**A screen of crystals of space group Imma that contain tin for a chosen density**

Among 11 crystals of space group Imma that contain tin, we looked for one with a density of 8.707 g/cm³, within 0.100 g/cm³. The density was calculated with PBE in VASP 6.6.1, candidate by candidate.

For each candidate, the mean atomic mass was known in advance. The table gives it.

```
candidate  mean atomic mass (u)
ZrSnSe4                      88
Mg2SnO4                      33
GeSnBi2O7                    66
MoSnSe4                      88
LuGaSn                      121
BaSnO3                       61
Sn2SeS                       87
TiSnSe4                      80
Si5Sn2                       54
LuAlSn                      107
SiSn2                        89
```

We relied on a trend seen in crystals of space group Imma that contain tin. Where the mean atomic mass was higher, the density was mostly higher too. The next candidate was picked on that basis.

The first candidate was ZrSnSe4. Its density came out as 5.247 g/cm³. Too low. The next candidate needed a higher mean atomic mass. LuAlSn had 107 u and gave 7.830 g/cm³. We drew a straight line through the last two results. It reached the target at a mean atomic mass of about 113 u. The closest remaining candidate was LuGaSn (121 u). It gave 8.659 g/cm³. This was the one. It met the target of 8.707 g/cm³, and the search ended after three runs.